Crystals with the fcc structure: selection of a crystal with a given longitudinal speed of sound

For 9 crystals with the fcc structure, the task is to find one whose longitudinal speed of sound equals 5.627 km/s within 0.100 km/s, by calculating the longitudinal speed of sound of single candidates in UPET with PET-OMAD-S.

For each candidate, the mean nearest-neighbour distance has been obtained in earlier calculations. These values are listed here.

```
candidate  mean nearest-neighbour distance (Å)
Tc                                      2.7104
La                                      3.6277
Al                                      2.8390
Hf                                      3.1279
Sc                                      3.2179
Ca                                      3.8546
Mn                                      2.4475
Au                                      2.8827
Ir                                      2.7075
```

The choice of candidates is guided by earlier results for crystals with the fcc structure, in which a larger mean nearest-neighbour distance mostly goes with a lower longitudinal speed of sound. Ca was calculated first and yielded 4.186 km/s. To bring the value up, the next pick had a smaller mean nearest-neighbour distance. It was La, whose mean nearest-neighbour distance was 3.6277 Å, and the result was 2.094 km/s. This step, with La, went the wrong way despite the rule of thumb, and the mean nearest-neighbour distance alone clearly does not settle the matter. The search is continued. Being below the target, the result points to a smaller mean nearest-neighbour distance. For Ir (mean nearest-neighbour distance 2.7075 Å), the calculation gave 5.675 km/s. This is within the tolerance of the target, so this crystal is the one sought, and the search was ended after three runs.